## Screening crystals of two elements for a target bulk modulus

Among 11 crystals of two elements, we look for one whose bulk modulus lies within 8.00 GPa of 258.65 GPa. The calculations use SIESTA at the PW91 level, one candidate at a time.

Values of volume per atom from earlier calculations are available for all candidates:

```
candidate    structure  volume per atom (Å³)
InP           wurtzite                26.766
FeCo         CsCl type                11.594
ZnO           wurtzite                12.228
CdS        zinc blende                25.617
Si3Ge5           P-43m                22.805
HgTe       zinc blende                36.585
AgPt3       Cu3Au type                16.037
AlP           wurtzite                21.159
WN             WC type                10.427
GaP           wurtzite                21.233
Ti3Au       Cu3Au type                16.901
```

Earlier results for crystals of two elements show that those with a larger volume per atom mostly have a lower bulk modulus, and this guides the choice of the next candidate.

For the first candidate, Ti3Au, the result is 132.87 GPa.

As the value falls short of the target, a crystal with a smaller volume per atom is chosen next. This is WN, at 10.427 Å³, and the result is 377.08 GPa.

Drawing a straight line through the two most recent results points to a volume per atom near 13.567 Å³. We therefore try ZnO (12.228 Å³) and obtain 144.01 GPa.

A linear estimate from the last two results suggests a volume per atom of roughly 11.342 Å³. The nearest remaining candidate is FeCo, at 11.594 Å³, which yields 197.35 GPa.

The search ends here without a match. On the basis of the results so far and the rule guiding the search, the wanted crystal should have a volume per atom between 10.427 Å³ and 11.594 Å³, but none of the candidates not yet calculated falls in that range. The closest result was that of FeCo, at 197.35 GPa.